Problem: at which share of Ge replaced by Si does the mean nearest-neighbour distance of Ge3N4 (I-43d) reach 1.755 Å, within 0.003 Å? Calculations with PBEsol in the unnamed code answer this. Runs can be done only at 0, 33.3, 50, 83.3 and 100 %.

The first run, at 83.3 %, gives 1.749 Å.

One run cannot tell which way raises the value, so the next is at 50 %. It gives 1.763 Å.

Between the neighbouring settings 50 % and 83.3 % the result passes the target of 1.755 Å, yet both miss the tolerance. So the search ends without a match. 83.3 % comes closest with 1.749 Å, and a straight line between the two points gives about 69 % for the target.